Target band gap search across crystals of space group Pnma

Task: among 15 crystals of space group Pnma, locate one whose band gap lies within 0.2 eV of 5.1 eV. Each candidate gets its own mBJ calculation in VASP 6.6.1. Before these calculations, another method, PBE, relaxes the crystal structures. We already have the mean atomic mass of each candidate, listed here:

| candidate | mean atomic mass (u) |
|---|---|
| ZnSO4 | 26.9 |
| LiTaGeO5 | 42.6 |
| LiNbGeO5 | 31.6 |
| MgCuP | 39.6 |
| SiGe | 50.4 |
| CdSnO3 | 55.8 |
| YAlO3 | 32.8 |
| Sc2PbS4 | 60.8 |
| GeF2 | 36.9 |
| SrZrO3 | 45.4 |
| MgTiO3 | 24.0 |
| CsAlH4 | 27.3 |
| Li3PO4 | 14.5 |
| PbZrO3 | 69.3 |
| YHO2 | 30.5 |

The choice follows a trend from earlier results: in crystals of space group Pnma, the mean atomic mass and band gap mostly move in opposite directions, so a higher mean atomic mass points to a smaller band gap. First candidate: SiGe. Its band gap comes out at 0.9 eV. Below target, so a lower mean atomic mass is next: ZnSO4 (26.9 u) gives 6.6 eV. From the last two results, a straight line places the target at a mean atomic mass of about 33.1 u. YAlO3, with 32.8 u, lies closest and yields 6.8 eV. Against expectation, YAlO3 takes us further from the target. Clearly the mean atomic mass is not the only factor. We carry on. We need a lower value and turn to LiTaGeO5, with a higher mean atomic mass of 42.6 u. It returns 5.3 eV. The result meets the target of 5.1 eV, so this crystal is the answer.